**A target defect formation energy among point defects in crystals that contain zinc**

Which of 14 point defects in crystals that contain zinc has a defect formation energy of 4.06 eV, within 0.30 eV? The defect formation energy is calculated with r2SCAN in VASP for one candidate at a time.

Values of the outward shift of the neighbours for all candidates are available from earlier calculations and appear below.

| candidate | crystal structure | defect | mean outward shift of neighbours (Å) |
|---|---|---|---|
| ZnAl2O4 | spinel | Zn vacancy, cell of 27 atoms | 0.10 |
| MgZn2O3 | Cm | Mg vacancy (site 1 of 2), cell of 35 atoms | 0.22 |
| Mg5ZnO6 | Cmmm | Mg vacancy (site 3 of 3), cell of 23 atoms | 0.13 |
| Mg2ZnO3 | P2/m | O vacancy (site 4 of 4), cell of 47 atoms | -0.04 |
| Mg3ZnO4 | Cmmm | Mg vacancy (site 1 of 2), cell of 31 atoms | 0.15 |
| ZnCd5Se3S3 | P3m1 | S-on-Se antisite (site 3 of 3), cell of 36 atoms | -0.09 |
| Zn6TeSe3S2 | Pm | S vacancy (site 2 of 2), cell of 23 atoms | -0.05 |
| ZnS | P6_3mc | Zn vacancy (site 2 of 3), cell of 35 atoms | -0.04 |
| TiZn | CsCl type | Zn vacancy, cell of 31 atoms | -0.12 |
| MgZn2Cd3O6 | P3m1 | Cd vacancy (site 3 of 3), cell of 35 atoms | 0.05 |
| Zn2SeS | R3m | Zn vacancy (next to 3 S and 1 Se), cell of 27 atoms | -0.02 |
| Ba2ZnGe2O7 | P-42_1m | Ba vacancy, cell of 23 atoms | 0.22 |
| Zn5TeSeS3 | Imm2 | Se-on-S antisite (site 2 of 3), cell of 30 atoms | 0.09 |
| MgZn5Te3S3 | P3m1 | Zn-on-Te antisite (site 1 of 3), cell of 36 atoms | -0.10 |

For point defects in crystals that contain zinc, earlier results indicate that the defect formation energy is mostly higher where the outward shift of the neighbours is larger. The search uses this as a guide.

For the Zn vacancy in ZnS, the first candidate, the result is 4.63 eV. Since the result is too high, the next candidate has a smaller outward shift of the neighbours. This is the S vacancy in Zn6TeSe3S2, at -0.05 Å, and it gives 4.04 eV. Since this is within the tolerance of the target value, this crystal is the one that was looked for, found after two runs.